Finding a target Fermi velocity among crystals of space group Pm

This search covers 10 crystals of space group Pm. The target is a Fermi velocity of 9.4 ×10⁵ m/s, within 0.3 ×10⁵ m/s. We run PBE in VASP 6.6.1 for one candidate at a time.

The table below shows the volume per atom for each candidate. These values come from earlier calculations.

```json
[
  {"candidate": "ScNbNi2", "volume per atom (Å³)": 15.4},
  {"candidate": "NbW2Mo", "volume per atom (Å³)": 16.5},
  {"candidate": "Zn2PbAs", "volume per atom (Å³)": 22.0},
  {"candidate": "YNbZnNi", "volume per atom (Å³)": 18.2},
  {"candidate": "YNbZnPd", "volume per atom (Å³)": 19.1},
  {"candidate": "YNbZnPt", "volume per atom (Å³)": 19.5},
  {"candidate": "Zn2SnPb", "volume per atom (Å³)": 23.1},
  {"candidate": "ScNbVMo", "volume per atom (Å³)": 17.1},
  {"candidate": "Zn2PbBi", "volume per atom (Å³)": 24.4},
  {"candidate": "Zn2PbSb", "volume per atom (Å³)": 23.3}
]
```

We use a trend from earlier results. In crystals of space group Pm, a larger volume per atom usually comes with a higher Fermi velocity.

First we calculate YNbZnPt. Its Fermi velocity is 2.5 ×10⁵ m/s. The result is too low, so we go to a larger volume per atom. The next candidate is Zn2PbBi (volume per atom 24.4 Å³). We get 9.4 ×10⁵ m/s. This is the crystal we were looking for.